This search sought the biaxial strain in the (0001) plane giving ScTaC2 (R-3m) a density of 8.74 g/cm³, within 0.01 g/cm³. All runs used PBE with GPAW. Runs were possible only at -0.8, 0, +0.8 and +1.6 %.

At −0.8 %, the first run gave 8.94 g/cm³.

It is known that stretching a crystal usually lowers its density. Because the current value was too high, +0.8 % was chosen next. It gave 8.74 g/cm³. Target met at +0.8 %, with 8.74 g/cm³, after two runs.